Using LDA in VASP, we searched for the shear strain between [100] and [001] giving a mean nearest-neighbour distance of 1.747 Å for SiO2 (rutile), to within 0.001 Å. Runs were possible only at 0, +1.2, +2.4 and +3.6 %.

We started at 0 %, which gave 1.760 Å. With the first run at one end of the range and its value too high, the remaining settings all lay on one side. We ran +2.4 % next and obtained 1.749 Å. The direction was right but the step too small, so we tried +3.6 %. This gave 1.743 Å. The target of 1.747 Å fell between the results of two adjacent settings, +2.4 % and +3.6 %. Neither was within the tolerance, so the search found no setting. The closest result, 1.749 Å, came from +2.4 %. A linear estimate placed the target near +2.8 %.